Searching films with (110) faces for a given electron affinity

Among 10 films with (110) faces, we seek an electron affinity of 4.596 eV, within 0.100 eV. Each trial is one PBE calculation in GPAW. Start from mean nearest-neighbour distance, known for each candidate from earlier calculations.

\begin{tabular}{lrrr}
\hline
candidate & crystal structure & film & mean nearest-neighbour distance (Å) \\
\hline
ZnTe(110) & zinc blende & 17.5 Å & 2.642 \\
RbNaICl(110) & P4mm & 12.9 Å & 2.944 \\
RbKIBr(110) & P4/mmm & 7.1 Å & 3.482 \\
Li2S(110) & antifluorite & 8.1 Å & 2.414 \\
KCl(110) & rock salt & 6.8 Å & 3.126 \\
Li3As(110) & Fm-3m & 10.8 Å & 2.571 \\
GaSb(110) & zinc blende & 11.0 Å & 2.675 \\
CdS(110) & – & 15 Å, S at the surface & 2.525 \\
AlAs(110) & zinc blende & 12.2 Å & 2.465 \\
NbNO(110) & I4\_1md & 9.7 Å & 1.888 \\
\hline
\end{tabular}

Use the trend found earlier for films with (110) faces: a larger mean nearest-neighbour distance mostly means a smaller electron affinity.

1. First, Li2S(110). Its electron affinity comes out as 1.798 eV.
2. To bring the value up, we choose a smaller mean nearest-neighbour distance. NbNO(110) has 1.888 Å and gives 4.619 eV.

This is the crystal sought, found after two runs.